To determine at which biaxial strain in the (0001) plane the in-plane stress of TiTeSe (P-3m1) comes to 1.1 GPa (within 0.2 GPa), we performed a series of PBE+D3(BJ) calculations with VASP 6.6.1. Runs can be carried out only at -2, -1, +1 and +2 %, with no intermediate settings.

A first calculation at -1 % gives a value of -0.8 GPa.
It is known that more stretching needs more tensile stress. As the value reached so far is too low, the search moves to the side this points to, where +2 % gives 2.0 GPa.
The linear estimate based on the last two runs is about +1.0 %, and the closest setting that can be used, +1 %, gives 1.0 GPa.
With this result inside the tolerance, the search stops, having taken three runs in total.

The table below lists all of the runs described above, in the order in which they were carried out.

| strain (%) | in-plane stress (GPa) |
|---|---|
| -1 | -0.8 |
| 2 | 2.0 |
| 1 | 1.0 |